For ZrBrN (Pmmn), the question was which biaxial strain in the (001) plane would bring the band gap to 1.78 eV, within 0.02 eV. Runs with LDA in CP2K were made to settle it. All crystal structures had been relaxed beforehand with r2SCAN+D3(BJ). Runs could be carried out only at -1.6, -0.8, 0, +0.8 and +1.6 %, so the search was restricted to these settings.

The search started with a run at +1.6 %, which gave 1.56 eV.
With the first run at the end of the available range and its result too low, every remaining candidate lay on one side. We took 0 % next and obtained 1.71 eV.
From the last two runs, a linear estimate put the target at about −0.75 %. The nearest setting we could use was −0.8 %. It gave 1.79 eV.
The result was close enough to 1.78 eV, within the tolerance, and the search stopped here.

Each of the runs above appears in the table below, listed in the order of calculation.

\begin{tabular}{lr}
\hline
strain (\%) & band gap (eV) \\
\hline
1.6 & 1.56 \\
0 & 1.71 \\
-0.8 & 1.79 \\
\hline
\end{tabular}